Target: a density of 15.16 g/cm³ ± 0.02 g/cm³ for FePt (P4/mmm). Parameter varied: biaxial strain in the (001) plane. Method: r2SCAN+rVV10, VASP 6.6.1. The protocol allows calculations at -0.8, 0, +0.8 and +1.6 % and at no intermediate or further settings.

Starting at 0 %, the calculation yields 15.06 g/cm³. The current result is too low. It is known that stretching a crystal usually lowers its density, so the search moves to -0.8 %, where the value is 15.17 g/cm³. This meets the target of 15.16 g/cm³ within the tolerance, and the search stops here. Interpolated between neighbouring runs, exactly 15.16 g/cm³ falls at about -0.727 %.